### Which strain along [001] under uniaxial stress gives Sr2TiNbO6 (P4/mmm) the wanted density

The question here is which strain along [001] under uniaxial stress brings the density of Sr2TiNbO6 (P4/mmm) to 5.391 g/cm³, within 0.006 g/cm³. I ran PBE in the unnamed plane-wave code to find it. The available runs cover -2, -1, 0, +1 and +2 % and nothing in between.

My first calculation is at 0 %. It gives 5.330 g/cm³. With the value too low, I used what is known from physics: stretching a crystal usually lowers its density. That pointed me to -2 %, and the run gave 5.392 g/cm³. That is within the tolerance, so I ended the search here after two runs.